## Tuning the minimum direct gap of SnSeS (Imma) by thickness of a film with (110) faces

This section determines the thickness of a film with (110) faces at which the minimum direct gap of SnSeS (Imma) reaches 0.50 eV, within 0.03 eV, using PBE calculations in VASP 6.6.1. The geometries used here come from an earlier relaxation with PBEsol. Runs can be carried out at 5.3, 8, 10.6 and 13.3 Å, and at no other setting.

The opening run is made at 10.6 Å and gives 0.57 eV. The result lies above the target. Since one run alone does not indicate the direction, a second run follows at 8 Å, giving 0.74 eV. Because the previous step led away from the target, the setting is changed to 13.3 Å, on the opposite side. The result is 0.48 eV. This value lies within the tolerance of the target, so the search stops here.

The runs are summarized below in the sequence in which they were made.

```
thickness (Å)  minimum direct gap (eV)
10.6                              0.57
8                                 0.74
13.3                              0.48
```